At which pressure does the lattice parameter a of AlB5N6 (Cm) reach 13.7575 Å, within 0.0090 Å? This is answered with LDA calculations in VASP. The available settings are limited to 0, 4, 8 and 16 GPa.

The first run, at 16 GPa, gives 13.6239 Å. The value is too low. Since pressure usually shortens the lattice parameters, the next setting is 8 GPa, which gives 13.7116 Å.

The last two runs, joined by a straight line, put the target near 3.8 GPa. The run at 4 GPa, the closest setting available, gives 13.7585 Å. This is within tolerance. The search ends.

The following table lists each of the runs above in the order in which they were carried out.

\begin{tabular}{lr}
\hline
pressure (GPa) & a (Å) \\
\hline
16 & 13.6239 \\
8 & 13.7116 \\
4 & 13.7585 \\
\hline
\end{tabular}